Target: a volume per atom of 9.989 Å³ for RuO2 (rutile), with a tolerance of 0.020 Å³. We vary the biaxial strain in the (001) plane and calculate each case with PBEsol in SIESTA. Only -3.6, -2.4, -1.2 and 0 % are possible settings for a run here.

Run one, at −3.6 %: 9.835 Å³. So far the result is too low. The physics helps here: stretching a crystal usually gives it more volume. Following that, we run −1.2 % and obtain 10.154 Å³. Fit a straight line to the last two results and the target lands at roughly −2.4 %. At −2.4 %, the nearest setting, we get 9.995 Å³. That is inside the tolerance. No further runs are needed.